Which of 9 crystals of space group I-42m has a minimum direct gap of 3.737 eV, to within 0.100 eV? To answer this, the minimum direct gap is calculated with PBE in GPAW for one candidate at a time.

The table below lists the volume per atom of each candidate, taken from earlier calculations.

| candidate | volume per atom (Å³) |
|---|---|
| Li3PTe4 | 30.079 |
| Li3AsTe4 | 31.067 |
| ZrHf2TiO8 | 11.182 |
| Rb3NbO8 | 17.741 |
| Li3PSe4 | 23.555 |
| NaMn2InS4 | 23.806 |
| Li3SbTe4 | 32.802 |
| K2TiHgTe4 | 34.462 |
| LaYAl2O6 | 10.799 |

The choice is guided by a trend in earlier results for crystals of space group I-42m: those with a larger volume per atom mostly show a smaller minimum direct gap.

The first candidate is Li3SbTe4, for which the minimum direct gap comes out as 0.834 eV. To raise the result, the search moves to a smaller volume per atom, selecting LaYAl2O6 (10.799 Å³). The value obtained is 3.682 eV. The result matches the target of 3.737 eV, so this crystal is the one sought.